Which strain along [0001] under uniaxial stress gives V3Fe3Sn2 (P-6m2) the maximum atomic spin moment we want

Here's the question. At what strain along [0001] under uniaxial stress does the maximum atomic spin moment of V3Fe3Sn2 (P-6m2) reach 2.17 μB, within 0.01 μB? We answer it with PBE calculations in GPAW. We can't pick any setting we like. We can run at 0, +1.5, +3 and +4.5 %, and only there.

Let's begin at 0 %. We get 2.02 μB. Too low at the extreme setting. So we can drop that end and look only the other way. +1.5 % is next. The result is 2.08 μB.

That step went the right way, but not far enough. So we go further, to +3 %. We get 2.13 μB. A linear estimate from the last two runs says about +4.2 %. Closest available is +4.5 %. It gives 2.18 μB. Close enough to 2.17 μB. We can stop.